Looking through crystals of space group Cm that contain antimony for a set maximum zone-centre phonon frequency without LO shift

Among 11 crystals of space group Cm that contain antimony, we look for a maximum zone-centre phonon frequency without LO shift of 179 cm⁻¹, within 20 cm⁻¹. Calculations with PET-OMat-S in UPET 0.3.1 handle one candidate at a time. The following table shows the bulk modulus of each candidate. These values come from earlier calculations.

\begin{tabular}{lr}
\hline
candidate & bulk modulus (GPa) \\
\hline
Ga3In4Sb4As3 & 44 \\
BiSb3Te4Se2 & 13 \\
Al5In3Sb8 & 44 \\
Ga2InSbAs2 & 50 \\
GaIn7Sb7P & 39 \\
GaIn3Bi2Sb2 & 33 \\
In2B3Sb3As2 & 52 \\
Al2Sb6PN7 & 65 \\
GaIn7Sb7As & 38 \\
Al2In4Sb3P3 & 50 \\
Ga2In2SbP3 & 56 \\
\hline
\end{tabular}

Among crystals of space group Cm that contain antimony, a higher bulk modulus usually goes with a higher maximum zone-centre phonon frequency without LO shift. The search uses this as a guide.

Starting with Ga2InSbAs2, we get 241 cm⁻¹. This is above the target. A candidate with a lower bulk modulus should help, and Ga3In4Sb4As3 has one, at 44 GPa. Its result is 220 cm⁻¹. Following a straight line through the last two points leads to a bulk modulus of about 32 GPa. Among the remaining crystals, GaIn3Bi2Sb2 is closest, at 33 GPa. It yields 183 cm⁻¹. This crystal is the one the search was looking for.